I want to find the pressure at which Co2NiSi6 (Immm) has a density of 5.462 g/cm³, within 0.020 g/cm³. For this I use PET-OMAD-S in UPET 0.3.1. Keep in mind that the only settings I am able to compute are 0, 5, 10, 15 and 20 GPa.

I begin at 0 GPa, which gives 5.059 g/cm³. Since the value is too low and pressure raises the density, I shift to 5 GPa. The result there is 5.196 g/cm³. A linear estimate based on the last two runs points to about 14.7 GPa. At 15 GPa, the nearest available setting, the result is 5.451 g/cm³. That is within the tolerance, so I stop here.